The aim is to find the biaxial strain in the (0001) plane that gives Li2TaNbO6 (R3) a minimum direct gap of 3.516 eV, to within 0.005 eV. Runs with PBEsol in Quantum ESPRESSO 7.5 settle the question. Runs are available only at the following settings: -2, -1, 0, +1 and +2 %.

Starting at 0 %, the calculation gives 3.549 eV. Too high so far. To find out which way to move, a second run is done at -1 %, with a result of 3.573 eV. A straight line through the last two runs reaches the target at about +1.4 %. The nearest available setting is +1 %, which gives 3.518 eV. That falls within the tolerance, which completes the search in three runs.